For ScAuCl4 (C2/m), the pressure is sought at which the lattice parameter c equals 6.868 Å within 0.040 Å. The search uses PBE+D3(BJ) as implemented in GPAW. Calculations can be run only at the following settings: 0, 1.5, 3 and 6 GPa.

Run one is made at 3 GPa and gives 6.683 Å. It is known that pressure usually shortens the lattice parameters. With the present value too low, the search therefore moves to 1.5 GPa, which returns 6.860 Å. The target is reached to within tolerance, and the search ends.